The search covers 10 crystals of space group P2_1/c and seeks a band gap of 2.71 eV, within 0.10 eV. The band gap of each candidate is calculated separately with PBE in CP2K.

The formation energy of the candidates, as obtained in earlier calculations, is summarised in the following table.

\begin{tabular}{lr}
\hline
candidate & formation energy (eV/atom) \\
\hline
WO2 & -1.6288 \\
ScAl2GaO6 & -2.6280 \\
PdBi & -0.2263 \\
Ca2VInO6 & -2.3329 \\
RuP4 & -0.4603 \\
SnSiO4 & -1.9063 \\
Y2ZrZnO6 & -3.0518 \\
CdGeN2 & 0.1117 \\
WTeO6 & -1.2708 \\
CaLa2TiO6 & -3.2419 \\
\hline
\end{tabular}

For crystals of space group P2_1/c, earlier results indicate that the formation energy and the band gap mostly move in opposite directions: a higher formation energy tends to accompany a smaller value of band gap. The choice of candidates follows this. For CaLa2TiO6, the first candidate, the calculation gives 3.26 eV. This result is too high, so the next candidate has a higher formation energy: ScAl2GaO6, with -2.6280 eV/atom. It gives 2.55 eV. From a linear estimate, the target corresponds to a formation energy of about -2.7663 eV/atom. The search continues with Y2ZrZnO6, whose formation energy of -3.0518 eV/atom is nearest, and obtains 2.78 eV. This crystal fulfils the condition, which concludes the search.